Goal: a volume per atom of 11.389 Å³, within 0.600 Å³, among 13 crystals that contain phosphorus. Candidates are run singly with r2SCAN+D3(BJ) in VASP. The table gives the known mean atomic mass of every candidate.

| candidate | mean atomic mass (u) |
|---|---|
| TaBiP2Cl2 (P-6m2) | 87.13 |
| VAgP2Se6 (C2) | 69.46 |
| BP (zinc blende) | 20.89 |
| SnPBr (P3m1) | 76.53 |
| AlSnPS (P3m1) | 52.18 |
| ScIn2AsP2 (P-6m2) | 68.58 |
| Al2PN (Pmc2_1) | 24.74 |
| YTaP2Cl2 (P-6m2) | 67.12 |
| BiP5 (Cm) | 60.64 |
| AlIn3P4 (R3m) | 61.92 |
| BaP2H4O4 (Ccce) | 24.30 |
| Ga3Sb2P (Imm2) | 80.61 |
| BSbP2 (P3m1) | 48.63 |

In earlier results for crystals that contain phosphorus, the mean atomic mass and the volume per atom mostly rise together. A candidate with a higher mean atomic mass is therefore expected to have a larger volume per atom.

First run: ScIn2AsP2, giving 27.609 Å³. BP follows, chosen for its lower mean atomic mass of 20.89 u. Result: 11.493 Å³. Search complete: BP, with 11.493 Å³, after two runs.